Which of 8 sheets that contain antimony has an electron affinity of 4.289 eV, within 0.005 eV? We answer this by calculating the electron affinity of one candidate after another with PBE+D4 in VASP 6.6.1. The crystal structures had been relaxed with PBE+D3(BJ) before these calculations. For each candidate, the band gap from earlier calculations is given below.

```json
[
  {"candidate": "BiSbTe3", "form": "2 layers", "band gap (eV)": 0.4},
  {"candidate": "BiSb3Te4Se2", "form": "single layer", "band gap (eV)": 0.7},
  {"candidate": "Bi2Sb2Te3Se3", "form": "2 layers", "band gap (eV)": 0.4},
  {"candidate": "BiSbSe2I2", "form": "2 layers", "band gap (eV)": 1.4},
  {"candidate": "BiSbS2I2", "form": "single layer", "band gap (eV)": 1.6},
  {"candidate": "Bi3SbTe6", "form": "single layer", "band gap (eV)": 0.9},
  {"candidate": "Sb2Te3", "form": "3 layers", "band gap (eV)": 0.3},
  {"candidate": "Sb2Se3", "form": "2 layers", "band gap (eV)": 0.7}
]
```

Earlier results for sheets that contain antimony link a larger band gap to a smaller electron affinity in most cases, and the candidates are chosen accordingly. As the first candidate, Bi3SbTe6 has an electron affinity of 4.316 eV. The value is too high. We therefore turn to BiSbSe2I2, whose band gap is larger at 1.4 eV, and obtain 4.290 eV. This crystal meets the target, and no further candidates are examined.